Calculations with PBE, carried out in VASP 6.6.1, are used to find the biaxial strain in the (100) plane at which Zr2HfTiS8 (C222) has a mean nearest-neighbour distance of 2.472 Å, to within 0.001 Å. At settings other than -1.5, 0, +1.5 and +3 %, no runs could be done.

At 0 %, the first calculation yields 2.477 Å. The current result is too high, and stretching a crystal usually moves its atoms apart. This fixes the side on which the next setting is chosen. At −1.5 % the calculation gives 2.472 Å. The result therefore agrees with the target of 2.472 Å within the tolerance, and no further run is needed.